Calculations with LDA in SIESTA determine at which pressure the lattice parameter a of GeSnPb2 (P3m1) reaches 4.4754 Å, to within 0.0060 Å. Calculations are available only at 0, 1, 2 and 3 GPa.

The search starts at 0 GPa, which gives 4.5184 Å. It is known that pressure usually shortens the lattice parameters. The value so far is too high, so the search continues with 1 GPa, which yields 4.4770 Å. The value falls within the tolerance, and no further runs are needed.